The task is to pick, from 12 crystals of space group I-4m2, a crystal with a formation energy of -0.71 eV/atom within 0.10 eV/atom. We calculate the formation energy with SevenNet-0 in SevenNet, one candidate at a time. The candidates and their known mean atomic mass are these:

```json
[
  {"candidate": "Sc3Si2N3O4", "mean atomic mass (u)": 24.8},
  {"candidate": "HfTiSi2O8", "mean atomic mass (u)": 34.2},
  {"candidate": "SrMnAuAs2", "mean atomic mass (u)": 97.9},
  {"candidate": "Ti2SiSnO8", "mean atomic mass (u)": 30.9},
  {"candidate": "ScTaO4", "mean atomic mass (u)": 48.3},
  {"candidate": "SrMnAgAs2", "mean atomic mass (u)": 80.1},
  {"candidate": "Mg3Te2Se", "mean atomic mass (u)": 67.8},
  {"candidate": "Zr2SiGeO8", "mean atomic mass (u)": 34.3},
  {"candidate": "AlIn2As2P", "mean atomic mass (u)": 72.9},
  {"candidate": "ErAgSO", "mean atomic mass (u)": 80.8},
  {"candidate": "HfTiCN", "mean atomic mass (u)": 63.1},
  {"candidate": "NbGaO4", "mean atomic mass (u)": 37.8}
]
```

The choice is guided by a trend seen in earlier results for crystals of space group I-4m2: a higher mean atomic mass mostly comes with a higher formation energy.

The first candidate is HfTiSi2O8, and its formation energy comes out as -3.00 eV/atom.

That falls short, so a crystal with a higher mean atomic mass is next. For ErAgSO, with a mean atomic mass of 80.8 u, we find -1.54 eV/atom.

Being below the target, this points to a higher mean atomic mass, so we try SrMnAuAs2 at 97.9 u. It yields -0.53 eV/atom.

Here the search comes to an end without success. According to the guiding rule and the values computed so far, the wanted crystal should have a mean atomic mass from 80.8 u to 97.9 u, but no untried candidate lies in that range. The nearest result was that of SrMnAuAs2, -0.53 eV/atom.